## Selecting from crystals that contain chlorine by density

There are 13 candidates, all of them crystals that contain chlorine. We want one with a density of 2.64 g/cm³, accurate to 0.20 g/cm³. The calculations use PBE, run in the unnamed plane-wave code. The mean atomic mass of each candidate is already known. It is listed below.

```
candidate             mean atomic mass (u)
K2SnPbCl6 (P4/mmm)                   61.68
NaHClF (R3m)                         19.61
CuAg3Cl4 (R-3m)                      66.12
WPb3BrClO5 (Cmcm)                    90.98
BaCaCl2F2 (Imma)                     47.72
CsAu3AsCl (P3m1)                    139.03
SrMgCl4 (Cmc2_1)                     42.29
CuBiCl4 (Cmmm)                       69.05
Rb2ClF (P4/mbm)                      56.35
Ag2BrCl (P4/mmm)                     82.77
Cs2HgPdI3Cl3 (Fmm2)                 105.99
Na2Li4MnCl8 (I4/mmm)                 27.49
CsTlCl3 (Fm-3m)                      88.73
```

Earlier results for crystals that contain chlorine show a trend. Those with a higher mean atomic mass mostly have a higher density. We use this to guide the choice. A first calculation for BaCaCl2F2 yields a density of 3.68 g/cm³. That value is too high. A lower mean atomic mass should help, so we try Na2Li4MnCl8 (27.49 u). The result is 2.20 g/cm³. We draw a straight line through the last two results. It reaches the target near a mean atomic mass of 33.50 u. The closest candidate left is SrMgCl4 (42.29 u), which gives 2.69 g/cm³. The value matches the target within the tolerance. This crystal is the one sought, found after three runs.